From 8 crystals that contain oxygen, a crystal is to be identified whose minimum direct gap is 4.732 eV, within 0.040 eV. The minimum direct gap is obtained one candidate at a time from HSE06+D3(BJ)-ATM calculations in the unnamed plane-wave code. The crystal structures had been relaxed with PBEsol before these calculations. The following table gives the mean atomic mass of all candidates, as known beforehand.

| candidate | mean atomic mass (u) |
|---|---|
| Ba3In2O5F2 (I4/mmm) | 63.30 |
| KBiO2 (R-3m) | 70.02 |
| SiGeN2O (Cc) | 28.95 |
| LuYO3 (R-3c) | 62.37 |
| SiGeO4 (I4_1md) | 27.45 |
| Ba2ZrTiO6 (Amm2) | 50.97 |
| ZrHf2TiO8 (C222) | 52.01 |
| Y2O3 (Pbcn) | 45.16 |

Among crystals that contain oxygen, the minimum direct gap has in earlier results mostly fallen as the mean atomic mass rises, and the search is guided accordingly. The first crystal calculated is Ba3In2O5F2, with a result of 4.427 eV. Since the value is too low, a candidate with a lower mean atomic mass is chosen, namely ZrHf2TiO8 (52.01 u). The calculation gives 4.626 eV. The last two results, joined by a straight line, point to a mean atomic mass of about 46.00 u. The nearest candidate left is Y2O3 (45.16 u), which gives 6.003 eV. A straight line through the last two results puts the target at a mean atomic mass of about 51.48 u. Of the crystals left, Ba2ZrTiO6 comes nearest, with 50.97 u. It gives 4.707 eV. This crystal therefore satisfies the condition, and the search ends after four runs.